We search among 15 gallium vacancies for one with a defect formation energy of 2.65 eV within 0.30 eV, computing one candidate at a time with r2SCAN in the unnamed plane-wave code. Earlier calculations give the outward shift of the neighbours for every candidate, as the following table shows.

```
candidate	crystal structure	defect	mean outward shift of neighbours (Å)
AlGa	Pm	Ga vacancy (next to 9 Al and 3 Ga), cell of 31 atoms	-0.066
SrGa2NiPt	P4/nmm	Ga vacancy (4-fold site), cell of 29 atoms	0.073
Ga3In3SbAs5	P3m1	Ga vacancy (site 2 of 3), cell of 35 atoms	-0.511
GaInS2	–	Ga vacancy, sheet, cell of 35 atoms	-0.532
YAlGa4N6	Cm	Ga vacancy (site 2 of 2), cell of 35 atoms	0.099
Ga2In2Te5S	Cm	Ga vacancy (site 2 of 2), cell of 29 atoms	-0.006
ZnGa2S4	I-4	Ga vacancy (site 2 of 2), cell of 34 atoms	-0.027
AlGaSbP	R3m	Ga vacancy, −2.25% biaxial strain in the (0001) plane, cell of 27 atoms	-0.170
Al2GaInN4	Cm	Ga vacancy (site 2 of 2), cell of 31 atoms	0.208
Sr2AlGa3Au4	P-4m2	Ga vacancy (5-fold site), cell of 29 atoms	-0.072
Sc3GaN4	P4/mmm	Ga vacancy, cell of 31 atoms	0.182
Al2Ga4P5N	C2	Ga vacancy (next to 4 P), cell of 35 atoms	-0.144
AlGa2In3N6	Cm	Ga vacancy (site 2 of 2), cell of 35 atoms	0.268
Lu3GaO6	R-3	Ga vacancy (site 2 of 2), cell of 39 atoms	0.169
AlGa3P2N2	Cm	Ga vacancy (next to 2 N), cell of 31 atoms	0.327
```

The choice follows a trend seen in earlier results for gallium vacancies. Those with a larger outward shift of the neighbours mostly also have a higher defect formation energy.

We begin with the Ga vacancy in Ga3In3SbAs5 and find 1.37 eV.

To raise the result, we pick the Ga vacancy in AlGaSbP, whose outward shift of the neighbours is larger at −0.170 Å. The calculation gives 2.70 eV.

That is within the tolerance, so the search has found its crystal.